For 8 crystals of space group P4/mmm that contain silicon, the aim is to find one with a density of states near the Fermi level of 0.334 states/eV per atom (tolerance 0.020 states/eV per atom). The density of states near the Fermi level was obtained one candidate at a time, using LDA in Elk. Geometries were taken from a previous relaxation with r2SCAN.

For each candidate, the mean atomic mass is already available:

<table>
<tr><th>candidate</th><th>mean atomic mass (u)</th></tr>
<tr><td>NiRuSi4</td><td>45.4</td></tr>
<tr><td>TaNbSi2</td><td>82.5</td></tr>
<tr><td>HfTaSi2</td><td>103.9</td></tr>
<tr><td>TiTaSi2</td><td>71.2</td></tr>
<tr><td>ZrTaSi2</td><td>82.1</td></tr>
<tr><td>CoNiSi4</td><td>38.3</td></tr>
<tr><td>NiIrSi4</td><td>60.5</td></tr>
<tr><td>FeNiSi4</td><td>37.8</td></tr>
</table>

The choice was guided by a trend seen in earlier results for crystals of space group P4/mmm that contain silicon: a higher mean atomic mass mostly comes with a higher density of states near the Fermi level. The search begins with TaNbSi2. Its density of states near the Fermi level comes out as 0.650 states/eV per atom. To bring the result down, CoNiSi4 was tried, having a lower mean atomic mass of 38.3 u. It gives 0.188 states/eV per atom. Taking the last two results as a straight line, the target corresponds to a mean atomic mass of roughly 52.3 u. NiRuSi4 (45.4 u) is the nearest remaining candidate, and 0.347 states/eV per atom is obtained for it. The search therefore stops here, since this is the crystal that was sought.